**Finding the pressure that gives HfTiSnPbO6 (F-43m) the volume per atom we want**

The question here is at which pressure the volume per atom of HfTiSnPbO6 (F-43m) reaches 12.59 Å³, within 0.03 Å³. We'll answer it with PET-MAD-S 1.6 calculations in UPET 0.3.1. We can only run it at 0, 3, 6 and 9 GPa, so those are the settings to pick from.

We start at 0 GPa and get 13.02 Å³. The value so far is too high, and we know that pressure lowers the volume per atom. That points us to 6 GPa, which gives 12.61 Å³. This result meets the target within the tolerance, and with two runs made, we're finished.